**Finding a crystal with a set mean nearest-neighbour distance among crystals of space group R3m**

Among 11 crystals of space group R3m, one with a mean nearest-neighbour distance of 2.290 Å is sought. The tolerance is 0.030 Å. Calculations use LDA in SIESTA 5.4.2 and cover one candidate per run.

The table lists the known mean atomic mass of each candidate.

```
candidate   mean atomic mass (u)
InBi2SbSe6                112.84
Si6Ge                      34.45
Al2SeS                     41.25
ZnNiTe2                    94.82
ZnAlAuO4                   50.48
GeBiSbS4                   75.94
AlB4PN4                    15.72
SiPbTeC                    93.72
AlGa4P4N                   44.38
TiTaCN                     63.71
InTlP2                     95.29
```

Earlier results cover crystals of space group R3m. Within this group, the mean nearest-neighbour distance is mostly larger when the mean atomic mass is higher. This trend guides the next choice.

1. Run 1: AlB4PN4. Result: 1.618 Å.
2. The last result is too low. A crystal with a higher mean atomic mass is next. This is GeBiSbS4, with a mean atomic mass of 75.94 u. It gives 2.699 Å.
3. A linear estimate from the last two results gives a mean atomic mass of about 53.16 u. The closest remaining candidate is ZnAlAuO4, with 50.48 u. Its result is 1.936 Å.
4. Linear estimate: mean atomic mass of about 62.29 u. Nearest remaining candidate: TiTaCN, at 63.71 u. Result: 2.137 Å.

Outcome: no crystal found. Range expected for the mean atomic mass: 63.71 u to 75.94 u. This range follows from the results so far and the search rule. No untried candidate lies within it. Closest result: 2.137 Å, obtained for TiTaCN. Runs made in total: four runs.